**A search of crystals of space group P-3m1 by minimum optical phonon frequency**

Among 13 crystals of space group P-3m1, I searched for one with a minimum optical phonon frequency of 134 cm⁻¹, within 5 cm⁻¹. The calculations used MEAM in LAMMPS 22 Jul 2025, one candidate per run.

The mean atomic mass is already known for each candidate. Here it is:

```
candidate  mean atomic mass (u)
Ni2Pd                     74.60
Al2Ni                     37.55
Al3Pt2                    94.22
MnFe2Ni9                  57.91
CoCu                      61.24
NiPd5                     98.47
Co6Pd                     65.72
Co5Cu                     59.70
TiAl2Ni3                  46.32
NiPd                      82.56
Co3Pd                     70.80
Co2Cu                     60.47
CoCu2                     62.01
```

Among crystals of space group P-3m1, a higher mean atomic mass mostly goes with a lower minimum optical phonon frequency. That is what earlier results show. It guided my choice here.

The search began with TiAl2Ni3. That gives 157 cm⁻¹. Too high, so I picked MnFe2Ni9, whose mean atomic mass is higher at 57.91 u. Its result is 133 cm⁻¹. So this is the crystal that meets 134 cm⁻¹.